## Using thickness of a film with (11-20) faces to steer NaYAsBr (R3m) toward a chosen ionisation energy

Target: an ionisation energy of 4.421 eV for NaYAsBr (R3m), with a tolerance of 0.006 eV. The setting to vary is the thickness of a film with (11-20) faces, and the calculations use LDA in CP2K 2026.2. We can only run the calculations at 4.1, 8.2, 12.4 and 16.5 Å.

Run one is at 16.5 Å. It gives 4.366 eV.

The value from the first run, made at the extreme setting, is too low. With only one direction left, we take 8.2 Å next. The result is 4.424 eV. This meets the target of 4.421 eV within the tolerance. The search is complete.